At which strain along [11-20] under uniaxial stress does the volume per atom of BN (P6_3/mmc) come to 9.07 Å³, within 0.02 Å³? Calculations with rev-vdW-DF2 in Quantum ESPRESSO 7.5 are used to answer this. Runs are possible at -2, -1, 0, +1 and +2 % only, so the answer has to be one of these settings.

With the setting at 0 %, the first result is 8.99 Å³. With the value too low, the choice of the next setting follows from the fact that stretching a crystal usually gives it more volume. It is +2 %, with a result of 9.14 Å³. Drawing a straight line through the last two results puts the target at about +1.1 %. Of the available settings, +1 % is nearest, and it gives 9.07 Å³. That result lies close enough to 9.07 Å³, so no further run is needed.